Determination of the biaxial strain in the (001) plane at which Ba2TiPbO6 (Amm2) reaches a specified effective electron mass

This entry records the search for the biaxial strain in the (001) plane at which the effective electron mass of Ba2TiPbO6 (Amm2) reaches 0.58 mₑ, within 0.01 mₑ. Each run is a TPSS calculation performed in VASP 6.6.1. All structures used here were previously relaxed with r2SCAN. Calculations are available only at the following settings: -1.5, 0, +1.5 and +3 %.

Starting at 0 %, the value obtained is 0.51 mₑ. As the result falls short of the target and the direction of change is not yet known, a further run follows at +3 %, giving 0.47 mₑ. The direction of the last step was wrong. A run on the opposite side, at −1.5 %, gives 0.58 mₑ. With this result inside the tolerance, the search is complete after three runs.